PET-OMat-S calculations in UPET 0.3.1, done one candidate at a time, are used to find which of 12 crystals of space group I4/mcm has a mean nearest-neighbour distance within 0.0300 Å of 2.6813 Å.

For all candidates, the mean atomic mass is known in advance:

```
candidate  mean atomic mass (u)
GaTlTe2                   132.3
ZnPbSe2                   107.6
CaTiO3                     27.2
VSb2                       98.2
Ba3GeO5                    62.7
MgPbS2                     73.9
SrTaNO2                    62.9
SrRuO3                     47.3
Mn5SiB2                    40.5
BePbS2                     70.1
GaInSe2                    85.6
CoGe2                      68.1
```

Earlier results for crystals of space group I4/mcm show that those with a higher mean atomic mass mostly have a larger mean nearest-neighbour distance, and we use this to guide the choice.

We start with Mn5SiB2, which gives 2.1173 Å. The value is too low. VSb2, whose mean atomic mass is higher at 98.2 u, comes next and gives 2.8419 Å. From a straight line through the two most recent results, the target corresponds to a mean atomic mass of about 85.4 u. The closest remaining crystal is GaInSe2 (85.6 u), with a result of 2.6551 Å. This crystal meets the target within the tolerance, and no further candidates need to be checked.